Aim of this series: the biaxial strain in the (0001) plane giving GaN (wurtzite) a band gap of 1.887 eV within 0.020 eV, found from runs with LDA in SIESTA 5.4.2. Settings available for the runs: 0, +1, +2 and +3 %. Nothing in between could be run.

The series began at 0 %, with a result of 2.125 eV. The first run had used a setting at one end of the range, and its result was too high. Only settings on one side were left, so +2 % came next. It gave 1.888 eV. This result was close enough to the target of 1.887 eV, within the tolerance, and the search was finished.